**Matching the lattice parameter a of Li9Ge4 (P6_3/mmc) to a target value through the share of Ge replaced by Si**

For Li9Ge4 (P6_3/mmc), the share of Ge replaced by Si giving a lattice parameter a of 4.3769 Å (within 0.0030 Å) is determined by a series of PET-OMat-S runs in UPET 0.3.1. Calculations are available for 0, 37.5, 62.5, 87.5 and 100 % only.

The first calculation, at 0 %, results in 4.4409 Å. The first run was made at the extreme setting and gave a value that is too high, so only settings on one side remain. The next run, at 62.5 %, gives 4.3990 Å.

Linear estimation from the last two results gives about 95 %. At 100 %, the nearest setting available, 4.3785 Å is obtained. The target of 4.3769 Å is met within the tolerance, and the search is stopped.